Among 16 crystals that contain titanium, a crystal with a formation energy of -1.7459 eV/atom, within 0.1000 eV/atom, was sought. Candidates were calculated one after another using PBEsol in the unnamed code. The following values of mean nearest-neighbour distance, one per candidate, came from earlier calculations.

\begin{tabular}{lrr}
\hline
candidate & structure & mean nearest-neighbour distance (Å) \\
\hline
Ti4C3N & Pm-3m & 2.1345 \\
Ti3MoSi2 & P-3m1 & 2.5627 \\
HfTi3O8 & R-3m & 2.0442 \\
TiSiO4 & F-43m & 1.6535 \\
TiAl4Cu & I4/mmm & 2.6205 \\
CaTiS3 & I4/mcm & 2.4726 \\
Ti3TaSi2Ge2 & Pmmm & 2.5930 \\
ZrTiN2 & C2 & 2.1445 \\
Ca2Ti2S5O & Fmm2 & 2.3084 \\
Ti3Au & Pm-3n & 2.5953 \\
TiNbAl12W2 & Pmmm & 2.6813 \\
Zr2TiSnO8 & Pmma & 2.0296 \\
Ba2CaTi4PbO12 & Fmm2 & 2.0206 \\
TiTaW2Si4 & Pmm2 & 2.5593 \\
TiAl4Co & Amm2 & 2.5382 \\
ZrTiO4 & Pmma & 2.0054 \\
\hline
\end{tabular}

For crystals that contain titanium, earlier results indicated that formation energy mostly rose with mean nearest-neighbour distance, with a larger mean nearest-neighbour distance giving a higher formation energy. Candidates were chosen accordingly.

The first calculation, for Ti3Au, gave -0.4153 eV/atom. Since the last result exceeded the target, Ca2Ti2S5O was tried next, as its mean nearest-neighbour distance of 2.3084 Å was smaller. It gave -1.8157 eV/atom. With a result within the tolerance around the target of -1.7459 eV/atom, this crystal was taken as the match after two runs.